PBE calculations in GPAW are used to find the thickness of a film with (11-20) faces at which the ionisation energy of AlInP2 (R3m) equals 5.466 eV to within 0.020 eV. Runs are available at 4, 8.1, 12.1 and 16.2 Å and at no other settings.

We begin at 4 Å and obtain 5.652 eV.

With the first run at a limit of the range and its value too high, the remaining choices all lie on one side. The run at 12.1 Å yields 5.352 eV.

We next run at 8.1 Å, which lies between 4 Å and 12.1 Å, since the target falls between their results. The outcome is 5.453 eV.

The result is close enough to the target of 5.466 eV, and no further runs are needed.